For 10 crystals of four elements, the maximum zone-centre phonon frequency without LO shift is calculated with PET-MAD-S 1.6 in UPET, candidate by candidate, until one reaches 443 cm⁻¹ within 20 cm⁻¹.

Earlier calculations provide the mean nearest-neighbour distance for the candidates as follows.

```
candidate,mean nearest-neighbour distance (Å)
Hf3Ti2NbC6 (C2/m),2.24
AlGa4As2P3 (R3m),2.38
HfTiSi2Ge2 (C2),2.63
Si3Ge2PbC2 (Cmm2),2.11
MgZn2CdS4 (P3m1),2.38
LiInAsCl (P-6m2),2.53
Na3ScCl4F2 (I4/mmm),2.34
Si3Ge2Sn3C4 (P3m1),2.13
Ge2BiSb3Se8 (C222),2.82
Hf2Ti2Si3Ge (Pm),2.54
```

The choice of candidate follows a trend from earlier results for crystals of four elements: where the mean nearest-neighbour distance is larger, the maximum zone-centre phonon frequency without LO shift is mostly lower. The first run, for Na3ScCl4F2, yields a maximum zone-centre phonon frequency without LO shift of 553 cm⁻¹. To lower the result, the search moves to a larger mean nearest-neighbour distance, choosing AlGa4As2P3 (2.38 Å). Its result is 445 cm⁻¹. The result is close enough to the target, and the search stops at this crystal.